### Picking out one of the crystals of space group R3m that contain bromine by its density

Goal: find a crystal among 8 crystals of space group R3m that contain bromine with a density of 2.669 g/cm³ ± 0.200 g/cm³. Each candidate gets its own PET-OMAD-S run in UPET 0.3.1.

The candidates, with their mean atomic mass, which is known already:

```
candidate    mean atomic mass (u)
NaYAsBr                      66.7
Zn2AsBr                      71.4
Mg2PBr                       39.9
KBrO3                        33.4
HgPbAsBr                    140.7
ZnHgAsBr                    105.2
Cs2TiBr3Cl3                  73.3
CsGeBr3                      89.1
```

The choice leans on earlier results for crystals of space group R3m that contain bromine, where a higher mean atomic mass has mostly meant a higher density.

1. First candidate: CsGeBr3. Its density comes out at 4.411 g/cm³.
2. The result is above the target, so the next candidate should have a lower mean atomic mass. Mg2PBr has 39.9 u and comes out at 2.462 g/cm³.
3. Too low. Going to a higher mean atomic mass, I picked NaYAsBr (66.7 u), which gives 4.185 g/cm³.

Nothing found after three runs. The goal was 2.669 g/cm³, and the results point to a mean atomic mass somewhere between 39.9 u and 66.7 u. No candidate left to try sits in that range. The nearest value came from Mg2PBr, with 2.462 g/cm³.